Using VASP with LAK, we calculate the maximum atomic spin moment of 8 crystals of space group I4mm, one at a time, until one reaches 2.165 μB within 0.040 μB. The geometries used here come from earlier relaxations with PBE. For each candidate, the density of states near the Fermi level is already known from earlier calculations:

<table>
<tr><th>candidate</th><th>DOS within 0.2 eV of the Fermi level (states/eV per atom)</th></tr>
<tr><td>AlCoRu</td><td>0.60</td></tr>
<tr><td>FeCoPd</td><td>0.57</td></tr>
<tr><td>CoPdPt</td><td>0.58</td></tr>
<tr><td>CoCuPt</td><td>0.46</td></tr>
<tr><td>CoCuRu</td><td>0.86</td></tr>
<tr><td>CoNiPd</td><td>0.87</td></tr>
<tr><td>HfNbCrN3</td><td>0.33</td></tr>
<tr><td>CoNiCu</td><td>0.67</td></tr>
</table>

Since earlier results for crystals of space group I4mm mostly pair a higher density of states near the Fermi level with a smaller maximum atomic spin moment, we choose candidates accordingly.

CoCuRu comes first, and its maximum atomic spin moment is 1.947 μB.

The result is below the target. Next is AlCoRu, with a lower density of states near the Fermi level of 0.60 states/eV per atom, giving 1.878 μB.

Against expectation, AlCoRu moved the result away from the target. The density of states near the Fermi level is clearly only part of the picture, and we continue. Since the value falls short, we try CoCuPt, whose density of states near the Fermi level is lower at 0.46 states/eV per atom. It gives 2.189 μB.

This crystal fits the search, and no further candidates need to be checked.